At which shear strain between [1-100] and [0001] does NbMo2 (CdI2 type) attain a mean nearest-neighbour distance of 2.7461 Å (tolerance 0.0009 Å)? This is addressed with PBE calculations performed in VASP. Calculations are available only at the following settings: 0, +1.5, +3 and +4.5 %.

The search starts at 0 %, giving 2.7650 Å. With the first result, obtained at the end of the range, exceeding the target, the remaining candidates all lie on one side. +3 % follows and yields 2.7526 Å.

The linear estimate is +4.6 %. The nearest setting, +4.5 %, is calculated next and gives 2.7463 Å. This meets the target of 2.7461 Å within tolerance, and the search stops.